This run series determines the pressure at which the volume per atom of Au (hcp) reaches 16.18 Å³, within 0.04 Å³. Each run is a PBEsol calculation in the unnamed code. Calculations are restricted to the settings 0, 0.3, 3 and 10 GPa.

The starting setting is 0 GPa. The calculated value there is 17.03 Å³. The current value is too high. It is known that pressure lowers the volume per atom. The search therefore moves to 3 GPa, which gives 16.76 Å³. The last two results define a straight line. This line meets the target at about 9.44 GPa. The next run uses the nearest setting, 10 GPa, and gives 16.20 Å³. This meets the tolerance. The workflow ends the search.